### Band gap of Ti3SnPb2O9 (P4/mmm) as a function of pressure

At which pressure does the band gap of Ti3SnPb2O9 (P4/mmm) reach 1.533 eV, to within 0.004 eV? Calculations with r2SCAN in VASP answer this. The structures used here were relaxed in advance at the PBE level. The choice is restricted to 0, 2, 4 and 8 GPa.

The search begins at 0 GPa, which gives 1.618 eV.

2 GPa comes next and gives 1.597 eV. The opening run, made at the end of the range, came out too high, which left only one direction to search.

On a linear estimate the target lies at about 8.1 GPa. The nearest setting that can be used is 8 GPa. It gives 1.532 eV.

That meets the target of 1.533 eV within the tolerance, so no further runs are needed.

The runs so far, listed in the order in which they were carried out.

```json
[
  {"pressure (GPa)": 0, "band gap (eV)": 1.618},
  {"pressure (GPa)": 2, "band gap (eV)": 1.597},
  {"pressure (GPa)": 8, "band gap (eV)": 1.532}
]
```